Worked exercise: searching crystals that contain aluminium for a given minimum direct gap

There are 10 candidates, all of them crystals that contain aluminium. We want one with a minimum direct gap of 0.99 eV, accurate to 0.20 eV. The calculations use G0W0@PBE, run in VASP. Before these calculations, all structures had been relaxed with PBE.

We already have the mean atomic mass for each crystal. It is shown in the table.

```
candidate,structure,mean atomic mass (u)
AlGaCu2O4,P2/m,36.0
Al5GaN6,R3,24.1
Al2InN3,P-3m1,35.1
Al2Ga4Sb3P3,P-4m2,65.9
Sc2AlInN4,P-4m2,36.0
ScAlGa2O6,R3,30.7
Al2GaInSb4,P-4m2,90.7
Sc2AlInN4,P2/m,36.0
TaAlO4,P-4m2,45.3
GaAlAs2,P-4m2,61.6
```

For crystals that contain aluminium, earlier results link the mean atomic mass to the minimum direct gap. A higher mean atomic mass mostly comes with a smaller minimum direct gap. The search follows this trend. The search begins with TaAlO4, which gives 4.42 eV. This is too high. So we choose a crystal with a higher mean atomic mass: Al2GaInSb4, with 90.7 u. It gives 0.84 eV. That is close enough to 0.99 eV. This crystal is our answer.